Here we search for one setting. What biaxial strain in the (0001) plane brings the in-plane stress of Zr2Hf3C2N3 (R3m) to 7.513 GPa? We accept any result within 0.800 GPa. The runs use VASP with PBE. Keep in mind that we cannot pick any setting we like. Runs exist for -1.6, -0.8, +0.8 and +1.6 % and nothing else.

First try: +0.8 %. This gives 4.043 GPa.

We are too low at the moment. Recall that more stretching needs more tensile stress. This points us to +1.6 %, which gives 7.887 GPa.

This is close enough to the target of 7.513 GPa. We stop here.